## The formation energy of NiSi (Pnma) as a function of the share of Ni replaced by Pt

The target is a formation energy of -0.67 eV/atom for NiSi (Pnma), with a tolerance of 0.01 eV/atom. The setting to be varied is the share of Ni replaced by Pt. All runs use PET-OMat-S in UPET. The choice of setting is limited. A run can be made at 0, 25, 50, 75 and 100 % only.

We begin at 50 %. The result is -0.55 eV/atom. The result lies too high. A single run cannot tell us the direction. A second run at 25 % gives -0.52 eV/atom. This step took us in the wrong direction. A run at 75 %, on the other side, gives -0.61 eV/atom. This moved toward the target but stopped short. A run further along, at 100 %, gives -0.67 eV/atom. The run at 100 % gives -0.67 eV/atom, which meets the target of -0.67 eV/atom. This required four runs.

All runs are collected in the following table. They appear in the order of calculation.

```
share replaced (%)  formation energy (eV/atom)
50                                       -0.55
25                                       -0.52
75                                       -0.61
100                                      -0.67
```